**Finding the strain along [0001] under uniaxial stress that gives CdTe (P6_422) a target uniaxial stress**

Aim: find the strain along [0001] under uniaxial stress at which CdTe (P6_422) has a uniaxial stress of −0.4 GPa, within 0.1 GPa, using PBEsol in VASP. Runs are possible only at -2, -1, +1 and +2 %.

The first run, at +1 %, gives 0.4 GPa. More stretching needs more tensile stress. With the current value too high, the next setting is −2 %, which yields −0.8 GPa.

From the last two runs, a straight line points to about −1.0 %. Running at the nearest setting, −1 %, gives −0.4 GPa. This is within tolerance of the target, so the search ends.

All runs described above, in the order they were made:

| strain (%) | uniaxial stress (GPa) |
|---|---|
| 1 | 0.4 |
| −2 | −0.8 |
| −1 | −0.4 |